We screen 11 crystals of space group P6_3mc for a band gap of 0.356 eV, with a tolerance of 0.080 eV. Each calculation uses WC in FLEUR and treats a single candidate. Structural relaxation preceded these calculations and used r2SCAN. The following table gives the known mean atomic mass for all candidates.

```
candidate  mean atomic mass (u)
KSnAs                     77.58
KSnSb                     93.19
HfNiGe                   103.27
ZnS                       48.72
ZrC                       51.62
Li2SeS                    31.23
TaNiGe                   104.09
KSnP                      62.93
SiC                       20.05
MgZn2O3                   33.84
ZrNiGe                    74.18
```

The choice of candidates follows a trend in earlier results for crystals of space group P6_3mc. There, a higher mean atomic mass mostly comes with a smaller band gap.

1. Our first candidate, KSnSb, yields 0.258 eV.
2. The result is too low. We therefore pick a crystal with a lower mean atomic mass: KSnAs, at 77.58 u. It gives 0.337 eV.

With this result inside the tolerance, the search identifies this crystal and stops.